We search for the pressure that brings the density of Li2TiPbO4 (I-4m2) to 5.674 g/cm³ within 0.010 g/cm³, using PET-OMat-S+D3(BJ) in UPET. We can run calculations only at 0, 2, 4 and 6 GPa.

Starting at 0 GPa, the result is 5.582 g/cm³.

The current result is too low, and pressure raises the density. The search therefore tries 4 GPa next and obtains 5.769 g/cm³.

The straight line through the two latest runs hits the target at about 2.0 GPa. We take 2 GPa, the nearest setting, and obtain 5.678 g/cm³.

This lies within the tolerance around the target of 5.674 g/cm³, so the search stops after three runs.